At which biaxial strain in the (111) plane does the density of TaRuPb2O6 (Fm-3m) reach 10.218 g/cm³, within 0.010 g/cm³? This is determined by calculations with PET-OMat-S in UPET. Only the settings -3, -2, -1 and 0 % are available for calculation.

At 0 %, 10.045 g/cm³ is obtained. The value so far is too low. Since stretching a crystal usually lowers its density, the next setting was taken on the side this indicates: -2 %, which gave 10.217 g/cm³. This falls within the tolerance, so no further settings were tried.